The task is to find which of 15 crystals that contain aluminium has a formation energy of 0.124 eV/atom, to within 0.030 eV/atom. The formation energy is calculated for one candidate at a time with PBE in GPAW 26.7.0. Earlier calculations give the following values of mean nearest-neighbour distance for the candidates.

```json
[
  {"candidate": "Al3In", "structure": "Pmmm", "mean nearest-neighbour distance (Å)": 2.88},
  {"candidate": "AlGaIn2As4", "structure": "Cm", "mean nearest-neighbour distance (Å)": 2.53},
  {"candidate": "Al5Sb2AsP2", "structure": "P1", "mean nearest-neighbour distance (Å)": 2.46},
  {"candidate": "ScAlAs2", "structure": "R3m", "mean nearest-neighbour distance (Å)": 2.53},
  {"candidate": "TiTa2Al9", "structure": "Fmmm", "mean nearest-neighbour distance (Å)": 2.72},
  {"candidate": "Al3SbAs2", "structure": "Imm2", "mean nearest-neighbour distance (Å)": 2.52},
  {"candidate": "AlInAsP", "structure": "Cm", "mean nearest-neighbour distance (Å)": 2.46},
  {"candidate": "AlCoAg2", "structure": "Heusler", "mean nearest-neighbour distance (Å)": 2.70},
  {"candidate": "Al2GaAs3", "structure": "Imm2", "mean nearest-neighbour distance (Å)": 2.49},
  {"candidate": "AlCuPt", "structure": "half-Heusler", "mean nearest-neighbour distance (Å)": 2.54},
  {"candidate": "Al4As3P", "structure": "Pm", "mean nearest-neighbour distance (Å)": 2.44},
  {"candidate": "AlGaS3", "structure": "Cc", "mean nearest-neighbour distance (Å)": 2.25},
  {"candidate": "Ta2VAl9", "structure": "Fmmm", "mean nearest-neighbour distance (Å)": 2.69},
  {"candidate": "Li2AlGaGe2", "structure": "Ima2", "mean nearest-neighbour distance (Å)": 2.61},
  {"candidate": "AlCuTe2", "structure": "I-42d", "mean nearest-neighbour distance (Å)": 2.62}
]
```

Among crystals that contain aluminium, a larger mean nearest-neighbour distance has generally gone with a higher formation energy in earlier results, and the search is steered accordingly. First candidate: Al3SbAs2, giving a formation energy of −0.363 eV/atom. Next comes TiTa2Al9, chosen for its larger mean nearest-neighbour distance of 2.72 Å because the last result was too low, and it yields −0.352 eV/atom. This is below the target, so a crystal with a larger mean nearest-neighbour distance was chosen next: Al3In, whose mean nearest-neighbour distance is 2.88 Å. It gives 0.120 eV/atom. This crystal meets the requirement, and no further candidates need checking.